Tuning the mean nearest-neighbour distance of Sr2HfRuO6 (I4/m) by strain along [001] under uniaxial stress

The mean nearest-neighbour distance of Sr2HfRuO6 (I4/m) is to reach 2.141 Å, within 0.001 Å, by choice of the strain along [001] under uniaxial stress. Runs use MACE-MPA-0 in MACE 0.3.16. Calculations can be run at -1.5, -0.75, 0, +0.75 and +1.5 % only.

Starting at 0 % gives 2.146 Å. The current value is too high. It is known that stretching a crystal usually moves its atoms apart. The next setting is therefore −0.75 %, giving 2.141 Å. The result is within the tolerance, and the search stops.